This search determines the biaxial strain in the (100) plane that brings the mean nearest-neighbour distance of Zn2GaCuTe4 (I-42m) to 2.582 Å (tolerance 0.001 Å). Each run is an AM05 calculation in VASP 6.6.1. Runs are available only at -1.6, -0.8, 0, +0.8 and +1.6 %.

At 0 %, the starting point, the result is 2.588 Å. The current value is too high, and stretching a crystal usually moves its atoms apart. This points to -0.8 % as the next setting. It gives 2.582 Å. This is within the tolerance, and the search ends.